**Locating the thickness of a film with (11-20) faces at which Ca2NCl (R-3m) reaches a set ionisation energy**

The question for Ca2NCl (R-3m) is which thickness of a film with (11-20) faces gives an ionisation energy of 3.543 eV within 0.005 eV. Runs with HSE06@PBE in GPAW 26.7.0 settle it. All crystals entered the calculations in structures previously relaxed with PBEsol. Runs are possible only at 5.4, 7.2, 9 and 10.9 Å, so the answer is limited to these settings.

A first run at 10.9 Å yields 3.649 eV. Run one was made at the edge of the available settings. Its value was too high, which leaves settings on one side only. Setting 7.2 Å comes next and gives 3.546 eV. This is within the tolerance, so the search stops here.